## Biaxial strain in the (100) plane as a control on the strain normal to the plane of Ti2VC3 (Immm)

For Ti2VC3 (Immm), the goal is a strain normal to the plane of 0.7 % within 0.1 %, and the biaxial strain in the (100) plane that gives it is sought through PET-OMAD-S calculations in UPET. Runs are possible at -1, -0.5, +0.5 and +1 % only, so the answer has to be one of these settings.

A first run is made at +1 % and gives -0.6 %.

So far the result is too low, and because a crystal that is stretched in a plane usually gets thinner across it, the search moves to -0.5 %. There the calculation gives 0.3 %.

From a linear estimate through the last two runs, the target lies near -1.17 %, so the next run is at -1 %, the closest setting available. It gives 0.7 %.

This is within the tolerance, and the search ends after three runs.